## The strain along [1-100] under uniaxial stress that gives MoSeS (P6_3mc) a chosen minimum direct gap

Task: find the strain along [1-100] under uniaxial stress at which the minimum direct gap of MoSeS (P6_3mc) reaches 2.24 eV, within 0.01 eV. Calculations with HSE06@PBE in GPAW 26.7.0 answer this. The crystal structures were relaxed beforehand with PBE+D3(BJ). Runs are possible only at -0.8, 0, +0.8 and +1.6 %.

The first run, at 0 %, gives 2.21 eV. That is too low. One run cannot show which way to go, so a second one follows at +1.6 %. It gives 2.13 eV. A straight line through the last two runs reaches the target near −0.60 %. The nearest available setting is −0.8 %, which gives 2.24 eV. Here the search ends, since the result is within the tolerance.